**Finding the biaxial strain in the (001) plane that gives CdAs2 (I4_122) the volume per atom I want**

To find the biaxial strain in the (001) plane at which CdAs2 (I4_122) has a volume per atom of 25.48 Å³ (within 0.05 Å³), I ran a series of r2SCAN calculations with VASP. Runs are only possible at -1, 0, +1 and +2 %, so the answer has to come from one of those settings.

A first calculation at +1 % comes out at 25.79 Å³.
The value so far is too high, and since stretching a crystal usually gives it more volume, the next setting to try is 0 %, which gives 25.45 Å³.
The result is within the tolerance, which ends the search after two runs.
An interpolation between the calculated points places exactly 25.48 Å³ at about +0.09 %.